Among 14 crystals that contain tantalum, we want the one whose volume per atom lies within 0.200 Å³ of 10.630 Å³. We calculate the volume per atom for one candidate at a time with PBE, using Quantum ESPRESSO 7.5. For each candidate the mean atomic mass is known in advance. The values are as follows.

```
candidate   structure  mean atomic mass (u)
TaAl2Ni         I-4m2                    73
HfTa3C4         Pm-3m                    96
NaTaO3           Pnma                    50
TaNbN2         P4/mmm                    75
TaCo2W2        I4/mmm                   133
TaGe2B            R3m                    84
TiTaIr4         F-43m                   166
Sr2ScTaO6        C2/m                    50
TaAs2            C2/m                   110
ScZrTiTaO8        I-4                    41
ScTaO4           C2/c                    48
ZrTa2CN2           Cm                    82
TaNbAg2O6          R3                    59
TaPb2SbO6       Fm-3m                    81
```

In earlier results for crystals that contain tantalum, candidates with a higher mean atomic mass mostly showed a larger volume per atom. That trend guides the selection here.

We start with ScTaO4. It gives 11.313 Å³.

To bring the value down toward the target, we try a lower mean atomic mass. ScZrTiTaO8, at 41 u, gives 10.827 Å³.

This is close enough to the target, and the search among the candidates ends here after two runs.